Target for NbCl3O (P4_2/mnm): a mean nearest-neighbour distance of 2.1623 Å, within 0.0010 Å. I change the pressure and calculate each setting with PET-OMAD-S+D3(BJ) in UPET. I can only run the calculations at 0, 1.5, 3 and 4.5 GPa.

At 0 GPa the result is 2.1771 Å. So far the result is too high. I know that pressure usually brings the atoms closer together, so the next setting to try was 1.5 GPa. It gave 2.1708 Å. The linear estimate from the last two runs is about 3.5 GPa. I used 3 GPa, the closest setting, and got 2.1651 Å. Still short of the target after a step the right way. I tried 4.5 GPa, further on: 2.1600 Å. I found no setting that works. Between the adjacent settings 3 GPa and 4.5 GPa the result passes through 2.1623 Å, but neither run is within tolerance. The nearer one is 4.5 GPa at 2.1600 Å. Drawing a straight line between the two results, I would expect the target at roughly 3.8 GPa.